Here the question is which of 11 crystals that contain magnesium reaches a band gap of 1.3 eV, give or take 0.1 eV. The band gap is computed for one candidate at a time, with PBEsol in GPAW. All calculations start from structures previously relaxed with r2SCAN.

For all candidates, the mean atomic mass is known in advance:

```
candidate	mean atomic mass (u)
MgCuSn (half-Heusler)	68.85
MgZnHgTe3 (Imm2)	112.18
Mg3Zn2CdS6 (Pm)	42.37
MgCuSb (half-Heusler)	69.87
Ca2MgSe3 (Cc)	56.90
LiMgN (half-Heusler)	15.08
MgZnSeS (R3m)	50.18
MgCd5SeS5 (P31m)	68.80
Mg2Ge2Te3Se3 (Cm)	81.36
BaMgTe2O7 (Ama2)	48.08
Mg3CdTe2S2 (Cmm2)	63.08
```

Earlier results for crystals that contain magnesium show that those with a higher mean atomic mass mostly have a smaller band gap, and we use this to guide the choice.

1. The search begins with LiMgN, for which the band gap is 2.4 eV.
2. Because the last result is too high, the next choice is BaMgTe2O7, a crystal with a higher mean atomic mass (48.08 u). It gives 2.2 eV.
3. The result lies above the target, so we pick MgCuSb, whose mean atomic mass of 69.87 u is higher. Its result is 0.0 eV.
4. A linear estimate from the last two results places the target near a mean atomic mass of 56.99 u. The nearest remaining candidate is Ca2MgSe3 (56.90 u), which yields 2.8 eV.
5. We next take Mg3CdTe2S2, whose mean atomic mass of 63.08 u is closest to the linear estimate of 63.85 u from the last two results. It gives 1.3 eV.

The result is within the tolerance, so this is the crystal we were looking for.